Crystals of three elements: search by effective electron mass

Among 8 crystals of three elements, we look for an effective electron mass of 0.42 mₑ, within 0.01 mₑ. One candidate at a time, MS2 calculations in VASP give the effective electron mass. The crystal structures used here are relaxed beforehand with PBEsol. Previous calculations supply the minimum direct gap for all candidates. We list them here.

```
candidate,minimum direct gap (eV)
LaY2N3 (P-3m1),0.46
CdCO3 (R-3c),4.05
NaTlO2 (R-3m),0.86
SnSiO4 (P2),3.11
B2PN (P-4m2),0.78
YAlN2 (I4_1/amd),1.35
YInN2 (I4_1/amd),1.64
YGaN2 (I4_1/amd),1.87
```

Earlier results for crystals of three elements suggest a rule of thumb. If the minimum direct gap is larger, the effective electron mass is mostly larger as well, and this steers the search. We begin with YInN2 and obtain an effective electron mass of 0.18 mₑ. The result is too low. Next comes CdCO3, whose minimum direct gap is larger at 4.05 eV, and it yields 0.56 mₑ. From the last two points, a straight line gave about 3.16 eV for the minimum direct gap at the target. SnSiO4, with 3.11 eV, was nearest among those left and gave 0.47 mₑ. This is too high, so we move to a crystal with a smaller minimum direct gap: YGaN2, with 1.87 eV. It gives 0.41 mₑ. This crystal matches the target of 0.42 mₑ, and the search ends.